# Screening crystals of four elements for a given minimum direct gap

This entry searches 13 crystals of four elements for one with a minimum direct gap of 3.7 eV, within 0.2 eV. Candidates are calculated one by one with GLLB-SC in GPAW. Structures were relaxed with PBEsol before these calculations. For every candidate, the mean atomic mass is already known. It is listed below.

```
candidate	structure	mean atomic mass (u)
CaHf2PbO6	P4/mmm	70
ZnHgPbS3	P3m1	95
K2CaC2O6	R-3m	22
BaSrZr2O6	Pmm2	50
GaIn4AsP4	Cm	73
BaZr2SnO6	P4/mmm	53
K2GaAgCl6	Fm-3m	47
Cs2Ge2I3Br3	Cm	103
Mg2ZnCdS4	Pm	44
MgCdHgSe3	P3m1	96
Sr2ZnMoO6	Fm-3m	43
GeSn2Te2S	P3m1	100
Si3GeSn2N8	Pm	36
```

For crystals of four elements, earlier results indicate that the minimum direct gap is mostly smaller where the mean atomic mass is higher. The search uses this to decide which candidate to try.

1. Sr2ZnMoO6 is calculated first. It gives 4.0 eV.
2. That is too high. So the next candidate has a higher mean atomic mass: K2GaAgCl6, with 47 u. It gives 2.0 eV.
3. Too low. Next is a crystal with a lower mean atomic mass, Mg2ZnCdS4 at 44 u. Result: 3.8 eV.

This crystal meets the target. Done.